For GeS (R3m), the biaxial strain in the (0001) plane required to bring the density to 4.687 g/cm³, within 0.006 g/cm³, was established by a series of LDA calculations with Quantum ESPRESSO. Only the settings -1.5, -0.75, 0, +0.75 and +1.5 % could be sampled in the calculations.

A value of 4.621 g/cm³ resulted from the initial run at 0 %. The value obtained so far was too low. Since stretching a crystal usually lowers its density, the search moved to -0.75 %, which gave 4.653 g/cm³. From a straight line through the two most recent points, the target is expected at about -1.55 %. The run at -1.5 %, the nearest available setting, yielded 4.685 g/cm³. Agreement within the tolerance was thereby reached after three runs, and the search was ended.